# Dependence of the volume per atom of Ta2VC3 (Immm) on biaxial strain in the (100) plane

To locate the biaxial strain in the (100) plane that brings the volume per atom of Ta2VC3 (Immm) to 10.833 Å³ (tolerance 0.020 Å³), we carried out a series of PET-OMat-S calculations with UPET. Calculations are available only at the following settings: -1.5, -0.75, 0, +0.75 and +1.5 %.

The search started at 0 % with a result of 10.610 Å³. It is known that stretching a crystal usually gives it more volume. As the value so far was too low, the search moved to +0.75 %, where the result was 10.718 Å³. A linear estimate from the last two results places the target near +1.55 %. At the closest available setting, +1.5 %, we obtain 10.827 Å³. This agrees with the target of 10.833 Å³ within the tolerance, and the search ends after three runs.